# Tuning the density of La4MnFe3Si4 (P-4m2) by varying the biaxial strain in the (110) plane

Goal: the biaxial strain in the (110) plane at which La4MnFe3Si4 (P-4m2) has a density of 5.756 g/cm³, within 0.020 g/cm³. Calculations with MACE-MPA-0 in MACE 0.3.16. Runs are possible only at 0, +1.5, +3 and +4.5 %.

Beginning at 0 %: 6.219 g/cm³. The result so far is too high, and stretching a crystal usually lowers its density. +3 % is therefore next and gives 5.910 g/cm³. A straight line through the last two results points to about +4.5 %. +4.5 % is the nearest setting and gives 5.766 g/cm³. Done: +4.5 % gives 5.766 g/cm³, close enough to 5.756 g/cm³, in three runs.